At which share of Zn replaced by Cd does the band gap of MgZn5O6 (C2) come to 0.28 eV, within a tolerance of 0.03 eV? To answer this, a series of revPBE+D3(BJ) calculations was run in Quantum ESPRESSO. The geometries were not relaxed anew here, but taken from an earlier relaxation with PBEsol. Calculations are available only at 0, 20, 60, 80 and 100 %, so the answer can be given only in terms of these settings.

The search begins at 0 %, where the calculation yields 1.23 eV. With the first run at one end of the range producing a value that was too high, only settings lying on one side were left to examine. Of these, 20 % came next, and the result was 0.91 eV. The last two runs, joined by a straight line, suggest that the target lies at about 59 %. The next run therefore uses 60 %, the nearest setting available, and gives 0.47 eV.

A linear estimate from the two latest runs gives about 77 % for the target, and the nearest available setting, 80 %, produces 0.34 eV. The last step went in the right direction but not far enough, so the next run is made further on, at 100 %, giving 0.27 eV. Since this agrees with the target of 0.28 eV within the tolerance, no further runs are needed. If one interpolates between the runs, exactly 0.28 eV is expected at about 97.1 %.